At which pressure does the Fermi velocity of NbRu (P4/mmm) reach 4.87 ×10⁵ m/s, within 0.02 ×10⁵ m/s? We answer this with PBE calculations in Elk 10.4.9. We used crystal structures relaxed earlier with PBEsol. Runs are only possible at the following settings: 0, 5, 10, 15 and 20 GPa.

We start at 5 GPa, which gives 4.77 ×10⁵ m/s. The value is below the target. One run alone cannot tell us the direction, so we try 0 GPa next and obtain 4.68 ×10⁵ m/s.

A linear estimate through the two most recent results points to about 10.6 GPa. At 10 GPa, the nearest setting available, we get 4.86 ×10⁵ m/s. That is within the tolerance, so the search stops here.